Among 12 crystals that contain nickel, I looked for one with a maximum lasting d-shell moment of 2.8 μB (within 0.1 μB), calculating candidates one by one with PBEsol+DMFT in w2dynamics 1.1.5 on the bands of Quantum ESPRESSO 7.5. These values refer to structures relaxed beforehand with PBEsol. DMFT describes the paramagnet at 600 K. Listed here is the maximum instantaneous d-shell moment of each candidate, as obtained in earlier calculations.

```
candidate           max. instantaneous moment of a d shell (μB)
MnNiSn (P6_3/mmc)                                          3.44
In4Ni (I4_1/a)                                             0.96
NiTe (NiAs type)                                           0.98
Al3Fe2Ni3 (Amm2)                                           2.56
NiS (NiAs type)                                            1.09
Nd2NiO4 (I4/mmm)                                           1.86
CoNi4Cu3O8 (R-3m)                                          1.76
NiCu (P-6m2)                                               1.04
FeNi3 (Cu3Au type)                                         2.74
FeNi2Pt12 (I4/m)                                           2.97
NiH3 (R-3c)                                                0.96
La2MnNiO6 (R-3)                                            3.15
```

Among crystals that contain nickel, a larger maximum instantaneous d-shell moment has generally gone together with a larger maximum lasting d-shell moment in earlier results. The selection here is guided accordingly.

For the first candidate, In4Ni, the maximum lasting d-shell moment comes out as 0.0 μB.

The value is too low. Moving to a larger maximum instantaneous d-shell moment, the next candidate was FeNi2Pt12, with 2.97 μB, and it gave 2.8 μB.

This crystal is therefore the one that was sought.